I look for the biaxial strain in the (001) plane that gives BaSrHfTiO6 (F-43m) a volume per atom of 13.59 Å³, within 0.02 Å³. Method: MACE-MPA-0, run in MACE 0.3.16. Only -2.25, -1.5, -0.75 and 0 % can be computed, so I stay with those.

I start at -1.5 %. It gives 13.31 Å³. Current result: too low. Because stretching a crystal usually gives it more volume, the next setting is 0 %. It gives 13.58 Å³. This is close enough to 13.59 Å³. The search ends after two runs.